This brief seeks the biaxial strain in the (001) plane that brings the density of AuCl3 (P2_1/c) to 4.830 g/cm³ within 0.004 g/cm³, using rev-vdW-DF2 in VASP 6.6.1. Calculations are restricted to 0, +0.75, +1.5 and +2.25 %, with no values in between.

At 0 %, the first result is 4.859 g/cm³. With the result too high and given that stretching a crystal usually lowers its density, the search moves to +1.5 %: 4.802 g/cm³. A linear estimate from the last two runs puts the target near +0.76 %. The closest setting available, +0.75 %, gives 4.829 g/cm³. This is within the tolerance, so the search ends.